The volume per atom of AgCSN (R3m) should come to 24.9 Å³, give or take 0.3 Å³. We vary the share of S replaced by Te and compute the volume per atom with PET-MAD-S 1.6 in UPET 0.3.1. The available settings are 0, 33.3, 66.7 and 100 %. No other settings can be run.

Starting at 0 % yields 23.0 Å³.
After a first run at the end of the range that came out too low, only one direction is left. 33.3 % gives 25.0 Å³.
The result meets the tolerance. We stop here.
An interpolation between runs puts exactly 24.9 Å³ at about 31.6 %.